## Matching a wanted band gap within crystals that contain aluminium

Among 10 crystals that contain aluminium, one with a band gap of 0.404 eV, within 0.060 eV, is sought. Calculations use optB88-vdW in CP2K 2026.2, for one candidate at a time. Before these calculations, the structures were relaxed with a different method, PBE. We already know the mean atomic mass of every candidate. The values are listed here.

| candidate | mean atomic mass (u) |
|---|---|
| AlGaCo2Cu2As2 (Pm) | 61.4 |
| AlGaIn2N4 (Pmm2) | 47.8 |
| Al3InAs4 (R3m) | 61.9 |
| Al3As2P (P3m1) | 43.6 |
| TiNb3Al2C2 (P-3m1) | 50.6 |
| AlGaBN3 (P3m1) | 24.9 |
| Sc2Al2InN5 (C2/m) | 32.9 |
| ZrAl4C4 (P-3m1) | 27.5 |
| AlIn2 (I4/mmm) | 85.5 |
| Ta2NbAl6 (C222) | 68.5 |

For crystals that contain aluminium, a higher mean atomic mass mostly goes with a smaller band gap. The search uses this trend to pick candidates. First comes TiNb3Al2C2. Its result is 0.000 eV. Too low. The next candidate should have a lower mean atomic mass. Al3As2P, at 43.6 u, gives 1.593 eV. The last two results suggest, on a straight line, a mean atomic mass of about 48.8 u. So AlGaIn2N4 comes next, with 47.8 u. It gives 0.388 eV. The crystal matches the target within the tolerance. The search ends.